Finding the biaxial strain in the (0001) plane that gives MgS (P6_3mc) a chosen in-plane stress

Using PET-MAD-S 1.6 in UPET 0.3.1, we vary the biaxial strain in the (0001) plane for MgS (P6_3mc) until its in-plane stress comes to -1.7 GPa, within 0.3 GPa. Keep in mind that runs can be done only at -3, -1.5, +1.5 and +3 %.

Starting at +3 %, we get 3.0 GPa.

The value so far is too high. Since more stretching needs more tensile stress, the next run uses +1.5 %, which gives 1.5 GPa.

From the last two runs, a linear estimate places the target at about -1.7 %. At -1.5 %, the nearest available setting, we obtain -1.6 GPa.

This is within the tolerance, so the search ends here.